Target longitudinal speed of sound of CaY2Te4 (P2/m): search over share of Te replaced by Se

For CaY2Te4 (P2/m), the share of Te replaced by Se is varied until the longitudinal speed of sound is 4.246 km/s within 0.030 km/s. All runs use PBEsol in VASP. The available settings are limited to 25, 50, 75 and 100 %.

A first run at 50 % yields 3.859 km/s. This is too low, and one run does not show which way to go. A second run at 75 % gives 4.051 km/s. Not far enough yet. A run further on, at 100 %, yields 4.266 km/s. The result is within the tolerance, and the search stops. An interpolation between runs gives about 97.7 % for exactly 4.246 km/s.